Among 11 films with (10-10) faces, a crystal with a maximum atomic spin moment of 2.6 μB, within 0.1 μB, is sought. Each maximum atomic spin moment comes from a PBE calculation in GPAW 26.7.0, done one candidate after another. Values of the density of states near the Fermi level from earlier calculations are collected below for all candidates.

| candidate | crystal structure | film | DOS within 0.2 eV of the Fermi level (states/eV per atom) |
|---|---|---|---|
| CoRu3(10-10) | – | 9 Å, Co at the surface | 1.288 |
| CrGeTe2(10-10) | P-3m1 | 10.8 Å | 0.349 |
| CrTe(10-10) | NiAs type | 10.7 Å | 0.457 |
| Ti3SeS2(10-10) | – | 8 Å, Se at the surface | 0.915 |
| Ti2Nb4C3(10-10) | – | 8 Å, Ti at the surface | 0.875 |
| NiCu(10-10) | R-3m | 3.6 Å | 1.277 |
| FeBC(10-10) | P6_3mc | 9.4 Å | 0.479 |
| NiRu3(10-10) | – | 9 Å, Ni at the surface | 1.607 |
| Mn3Zn3Te4Se2(10-10) | – | 11 Å, Se at the surface | 0.278 |
| CoCu(10-10) | NiAs type | 4.3 Å | 0.938 |
| FeCo4(10-10) | – | 11 Å, Fe at the surface | 0.988 |

Among films with (10-10) faces, a higher density of states near the Fermi level has mostly gone with a smaller maximum atomic spin moment in earlier results. The search uses this as a guide.

The search begins with CoCu(10-10), which gives 1.7 μB. Too low. Next comes FeBC(10-10), whose density of states near the Fermi level is lower at 0.479 states/eV per atom, and it gives 2.6 μB. The search is complete, since this crystal's result is within the tolerance.